**Finding the biaxial strain in the (001) plane that gives FeNi3B3 (Cc) the maximum atomic spin moment we want**

We want the biaxial strain in the (001) plane at which the maximum atomic spin moment of FeNi3B3 (Cc) reaches 1.25 μB, within 0.01 μB, and we find it with PBE calculations in GPAW 26.7.0. We can only run calculations at -1.6, -0.8, 0, +0.8 and +1.6 %, so those are the settings we have to work with.

We begin with 0 %, which gives 1.23 μB. That lands below the target. To see which way to go, we run a second time at -0.8 % and get 1.20 μB. We take a linear estimate through the last two runs: about +0.53 %. The nearest available setting, +0.8 %, gives 1.25 μB. That is within the tolerance, so we stop here after three runs.